Screening crystals of space group P6_3/mmc that contain oxygen by mean nearest-neighbour distance

We looked for a crystal among 9 crystals of space group P6_3/mmc that contain oxygen whose mean nearest-neighbour distance is 1.807 Å, within 0.020 Å, calculating one candidate at a time using PBE in SIESTA 5.4.2. The mean atomic mass of every candidate is already known and is listed below.

\begin{tabular}{lr}
\hline
candidate & mean atomic mass (u) \\
\hline
NaInO2 & 42.45 \\
SnO2 & 50.24 \\
NiAuO2 & 71.92 \\
BaReO3 & 74.31 \\
GeO2 & 34.88 \\
LaAlO3 & 42.78 \\
LuGaO3 & 58.54 \\
GaAuO2 & 74.67 \\
SiO2 & 20.03 \\
\hline
\end{tabular}

Within crystals of space group P6_3/mmc that contain oxygen, the mean atomic mass and the mean nearest-neighbour distance have mostly risen together in earlier results: a higher mean atomic mass, a larger mean nearest-neighbour distance. That helps decide where to look.

First in line is NaInO2. Its mean nearest-neighbour distance is 2.164 Å.

The result lies above the target. We therefore moved to a lower mean atomic mass and tried SiO2 (20.03 u), which gives 1.626 Å.

Too low, so we looked for a higher mean atomic mass. The choice is GeO2, whose mean atomic mass is 34.88 u, and the result is 1.750 Å.

No match found. The guiding rule and the data gathered point to a mean atomic mass from 34.88 u to 42.45 u, and none of the remaining candidates has one in that interval. Closest so far: GeO2, with 1.750 Å.